The question is which biaxial strain in the (0001) plane gives Al2Cu3Ag3 (R-3m) a mean nearest-neighbour distance of 2.58 Å, within 0.01 Å. It was answered by calculations with MACE-MPA-0 in MACE. Calculations are available only at the following settings: -3.6, -2.4, -1.2 and 0 %.

The search begins at −1.2 %, which gives 2.60 Å.

The value so far is too high. Since stretching a crystal usually moves its atoms apart, the next setting to try is −2.4 %, which gives 2.58 Å. That is close enough to the target of 2.58 Å, and the search ends.